LuYO3 (R32): share of O replaced by S required for a given lattice parameter c

We seek the share of O replaced by S that brings the lattice parameter c of LuYO3 (R32) to 18.2253 Å, within 0.2000 Å, using PBE calculations in CP2K 2026.2. The admissible settings are 0, 16.7, 50, 83.3 and 100 %, and no others.

At 83.3 %, the first run gives 17.6984 Å. Since the value is too low and one run cannot show the direction, the next run is at 100 %. It gives 18.3234 Å.

The result lies within the tolerance around the target 18.2253 Å. The search stops after two runs. Exact value 18.2253 Å: at about 97.4 %, by interpolation between runs.